The aim is the biaxial strain in the (001) plane at which the mean nearest-neighbour distance of Zn5NiCu4 (P4/mmm) comes to 2.5844 Å, within 0.0006 Å. The runs use PBE in VASP. Only the settings -1.6, -0.8, 0, +0.8 and +1.6 % can be computed.

Run one, at +0.8 %: 2.5826 Å. This is too low, and a single run does not show which way to go. A second run at 0 % gives 2.5842 Å. This is within the tolerance, so the search ends.